Which pressure gives GaBP2 (P-4m2) a c-axis lattice thermal conductivity at 300 K of 62.97 W/(m K), within 0.40 W/(m K)? We find out by calculation with PET-OMat-S in UPET 0.3.1. Runs are available only at 0, 1.5, 3 and 4.5 GPa.

We begin at 0 GPa. The result is 57.12 W/(m K).

The first run used an extreme setting. Its value is too low. Only settings on one side remain. The next run uses 3 GPa. It gives 62.91 W/(m K).

The target was 62.97 W/(m K). This result lies within the tolerance, so we stop after two runs.